## Finding the share of Sn replaced by Zr that gives GeSn4C3 (P-43m) a target formation energy

At which share of Sn replaced by Zr does the formation energy of GeSn4C3 (P-43m) reach 0.90 eV/atom, within 0.05 eV/atom? I answer this with PBE calculations in CP2K 2026.2. I can give results for 0, 25, 50, 75 and 100 % only, since these are the settings at which runs are possible.

Starting at 100 %, I get -0.13 eV/atom.

The first run uses the setting at one end of the range and gives a value that is too low. Only settings on one side remain, so 75 % comes next. It gives 0.14 eV/atom.

Drawing a straight line through the last two results, I expect the target at about 5 %. At 0 %, the nearest setting, I get 0.88 eV/atom.

It meets the target of 0.90 eV/atom within the tolerance, so I made no further runs.